At which pressure does the lattice parameter a of YZrS2 (R-3m) come to 3.696 Å, within 0.006 Å? This is determined from PBE calculations carried out in VASP. The available runs are restricted to 0, 3, 6, 9 and 12 GPa, and no intermediate settings can be computed.

At 6 GPa, the first calculation yields 3.744 Å. The current value is too high. It is known that pressure usually shortens the lattice parameters. The search therefore moves to 12 GPa, which yields 3.693 Å. This value meets the target of 3.696 Å within the tolerance, and no further run is needed. From interpolation between the calculated points, a value of exactly 3.696 Å corresponds to about 11.65 GPa.